Search over 13 crystals of three elements for a volume per atom of 18.19 Å³ within 0.50 Å³. Method: optB88-vdW in CP2K 2026.2, one candidate per run.

Candidates with their known mean atomic mass:

| candidate | structure | mean atomic mass (u) |
|---|---|---|
| HfSeS | C2/m | 96.5 |
| NbAlRu2 | Heusler | 80.5 |
| HfSiO4 | Cmmm | 45.1 |
| Sr2MoO4 | I4/mmm | 47.9 |
| Al3AsP2 | P3m1 | 36.3 |
| ReMo3Te8 | Pmm2 | 124.6 |
| ReW2S6 | Cm | 82.9 |
| Sr2HfO4 | I4/mmm | 59.7 |
| LiInSe2 | P-4m2 | 69.9 |
| Hf5Se8S2 | P-3m1 | 105.9 |
| HfTaSi | P4/nmm | 129.2 |
| TaNbMo | P3m1 | 123.3 |
| Y2AlN3 | Immm | 41.1 |

The choice is guided by earlier results for crystals of three elements: a higher mean atomic mass mostly means a larger volume per atom.

The first run, for Sr2HfO4, gives 15.30 Å³. Too low. Next is NbAlRu2, whose mean atomic mass is higher (80.5 u). Result: 14.93 Å³. Against the rule of thumb, NbAlRu2 lands further from the target. Mean atomic mass alone does not decide, and the search goes on. Because the last value is too low, Hf5Se8S2 is chosen next for its higher mean atomic mass of 105.9 u, yielding 24.99 Å³. Linear estimate from the last two results: mean atomic mass about 88.7 u. Closest remaining: ReW2S6 at 82.9 u, result 18.14 Å³. So this crystal is the one sought.